For Co3PtSiS2 (R-3m), the question is which pressure gives a lattice parameter a of 4.91 Å within 0.01 Å. Each run is a PET-OMat-S calculation in UPET. The entries for this crystal cover 0, 5, 10, 15 and 20 GPa and no other settings.

Starting at 0 GPa, the run gives 4.97 Å. The value so far is too high. Since pressure usually shortens the lattice parameters, the next run uses 10 GPa, which gives 4.87 Å. A straight line through the last two runs reaches the target at about 6.0 GPa. The nearest available setting, 5 GPa, gives 4.91 Å. This is within the tolerance of the target, and the search ends after three runs.